**Finding the thickness of a film with (100) faces that gives Cs2SnCl6 (Fm-3m) a chosen band gap**

At which thickness of a film with (100) faces does the band gap of Cs2SnCl6 (Fm-3m) reach 3.448 eV, within 0.020 eV? This section answers the question with r2SCAN calculations in VASP 6.6.1. For the structure relaxation, PBE was used, which is not the method behind the values shown here. The runs can only be made at the following settings: 3.8, 7.6, 11.4 and 15.2 Å.

As a starting point, we take 11.4 Å. The result is 3.090 eV. The result lies too low. One point alone does not show the trend, so we add a run at 7.6 Å, which yields 3.319 eV. The last step went the right way but not far enough. The next run goes further, to 3.8 Å, and gives 3.450 eV. This is within the tolerance, so the search ends after three runs.